Using r2SCAN in GPAW, we calculate the formation energy of 16 crystals of space group C2/m one at a time until we find one at −1.747 eV/atom, within 0.100 eV/atom.

We start from the volume per atom of each candidate, which earlier calculations provide:

| candidate | volume per atom (Å³) |
|---|---|
| Li2ScAsS4 | 17.99 |
| Hf6CN5 | 11.78 |
| Si6GeSnO16 | 8.52 |
| Ge4Te3Se | 25.29 |
| Sr2HfRuO6 | 12.90 |
| Hf2Ti2VN5 | 10.38 |
| MnCo2Se4 | 18.16 |
| Sn6Te2SeS3 | 27.52 |
| Al6CuRu2 | 13.86 |
| Ge3Te2Se | 24.91 |
| Hf4ZnPt | 19.46 |
| ZrWSn2Se4S4 | 25.27 |
| Ta2NbC3 | 11.15 |
| Ge5TeSe4 | 22.96 |
| CdBiS2Br | 25.38 |
| ZrTi6N7 | 9.92 |

Within crystals of space group C2/m, earlier results link a larger volume per atom to a higher formation energy in most cases. This relation shapes the choice of candidates. A first run for Sn6Te2SeS3 yields −0.341 eV/atom. Since the value is too high, we picked Li2ScAsS4, which has a smaller volume per atom of 17.99 Å³. The result is −1.344 eV/atom. A linear estimate from the two most recent results gives a volume per atom of about 14.16 Å³. The nearest remaining crystal is Al6CuRu2, with 13.86 Å³, and it gives −0.522 eV/atom. The result for Al6CuRu2 moved away from the target, against the rule of thumb, so the volume per atom is not all that counts. Since the value is too high, we picked Si6GeSnO16, which has a smaller volume per atom of 8.52 Å³. The result is −2.498 eV/atom. A straight line through the last two results puts the target at a volume per atom of about 10.55 Å³. Of the remaining candidates, Hf2Ti2VN5 (10.38 Å³) comes nearest, and it gives −1.743 eV/atom. That matches the target of −1.747 eV/atom within the tolerance, and the search ends after five runs.